At which pressure does the volume per atom of ZnS (zinc blende) reach 19.6 Å³, within 0.1 Å³? We answer this with PBE calculations in VASP. For this question, the workflow performs runs at 0, 2, 4 and 6 GPa and at no intermediate setting.

A first run at 0 GPa returns 20.2 Å³. Because pressure lowers the volume per atom, a result that is too high points to 4 GPa as the next setting. That run gives 19.2 Å³. From a linear estimate on the last two points, the target lies at about 2.4 GPa. The run at the nearest setting, 2 GPa, gives 19.6 Å³. That is within the tolerance, which ends the search after three runs.